The search covers 10 crystals that contain oxygen, with the goal of an elastic constant C33 of 263.61 GPa to within 10.00 GPa. Candidates are calculated one by one with r2SCAN+rVV10 as implemented in the unnamed code. Values of the formation energy for the candidates are known from earlier calculations and are collected below.

<table>
<tr><th>candidate</th><th>structure</th><th>formation energy (eV/atom)</th></tr>
<tr><td>Al2O3</td><td>R-3c</td><td>−3.3749</td></tr>
<tr><td>ZrTiPb2O6</td><td>P4/mmm</td><td>−2.6407</td></tr>
<tr><td>Mg2ZrTiO6</td><td>P4/mmm</td><td>−2.7503</td></tr>
<tr><td>SrBi2O6</td><td>P-31m</td><td>−1.5479</td></tr>
<tr><td>Ca2ZrTiO6</td><td>P4/mmm</td><td>−3.4258</td></tr>
<tr><td>LaBiTe2O</td><td>P4/nmm</td><td>−1.7377</td></tr>
<tr><td>MgZnSn2O6</td><td>R3</td><td>−2.0854</td></tr>
<tr><td>AgAu3O2</td><td>R-3m</td><td>−0.0420</td></tr>
<tr><td>BaHgO2</td><td>R-3m</td><td>−1.7940</td></tr>
<tr><td>Sr2ZrTiO6</td><td>P4/mmm</td><td>−3.5517</td></tr>
</table>

Among crystals that contain oxygen, a higher formation energy has mostly gone with a lower elastic constant C33 in earlier results, and the search makes use of this.

For the first candidate, SrBi2O6, the calculated elastic constant C33 is 85.02 GPa. The value falls short of the target. The next choice is Al2O3, which has a lower formation energy of −3.3749 eV/atom, and the calculation gives 507.69 GPa. A straight line fitted to the previous two results reaches the target at a formation energy of about −2.3199 eV/atom. Of those not yet calculated, MgZnSn2O6 (−2.0854 eV/atom) comes nearest and yields 240.19 GPa. The result lies below the target, so the search turns to ZrTiPb2O6, whose formation energy of −2.6407 eV/atom is lower. Its calculated value is 326.64 GPa. The search ended without a match. Judging from the results so far and the rule that guided the search, the sought crystal should have a formation energy between −2.6407 eV/atom and −2.0854 eV/atom, but none of the untried candidates falls in that range. The closest result, 240.19 GPa, belonged to MgZnSn2O6.